This section looks at the linear thermal expansion coefficient at 300 K of BAs (zinc blende). We look for the pressure where it equals 2.59 ×10⁻⁶/K, within 0.07 ×10⁻⁶/K. All runs use PBEsol in Quantum ESPRESSO. The runs are limited to 0, 3, 6, 9 and 12 GPa.

We start at 0 GPa. The result is 3.92 ×10⁻⁶/K. The search started at one end of the range, and the result was too high. That leaves only the settings on one side. I chose 3 GPa for the next run. The result was 3.50 ×10⁻⁶/K. A linear estimate from the last two runs gives about 9.5 GPa. The closest setting we have is 9 GPa. The run there gives 2.86 ×10⁻⁶/K. We draw a straight line through the last two results. It meets the target at about 11.5 GPa. So we run at 12 GPa, the closest available setting, and get 2.60 ×10⁻⁶/K. This result is within the tolerance. The search took four runs in total.